Screening crystals of space group P4/mmm that contain nickel for a target density

Search among 12 crystals of space group P4/mmm that contain nickel for a density of 9.302 g/cm³, tolerance 0.200 g/cm³. Method: LDA in VASP, one candidate per run. The mean atomic mass of each candidate is already known:

```
candidate   mean atomic mass (u)
CoNiC2                        35
CoNiSn2                       89
MnNi                          57
TiAl2Ni                       40
MnFe2Ni3                      57
NiRu                          80
NiCu9Pt2                      85
Al4Ni2AgRu                    54
Al4CoNi2Ag                    49
Mn3CoNi8                      58
NiCu2Ag                       73
NiPd6Si                       91
```

The choice follows a trend seen in earlier results. For crystals of space group P4/mmm that contain nickel, those with a higher mean atomic mass mostly have a higher density.

Start: NiCu2Ag, with a density of 10.162 g/cm³. Above target. Next candidate: MnNi, whose mean atomic mass is lower at 57 u. Result: 8.344 g/cm³. Too low. We choose Mn3CoNi8, with a higher mean atomic mass of 58 u. It gives 9.355 g/cm³. That matches the target of 9.302 g/cm³. This is the crystal sought.